## Target electron affinity for SnSiO4 (Pmn2_1) and the thickness of a film with (100) faces that gets there

This search looks for the thickness of a film with (100) faces giving SnSiO4 (Pmn2_1) an electron affinity of 6.157 eV, with a tolerance of 0.050 eV. Each run is a PBEsol calculation in Quantum ESPRESSO. For reference, the available settings are 4.4, 5.9, 7.4 and 8.9 Å, and no others.

We begin at 4.4 Å, which gives 6.821 eV. As the opening run used the end-most setting and the result was too high, the search can only go one way from here. 5.9 Å gave 6.139 eV. Inside the tolerance, so no further runs are needed. Two runs in all.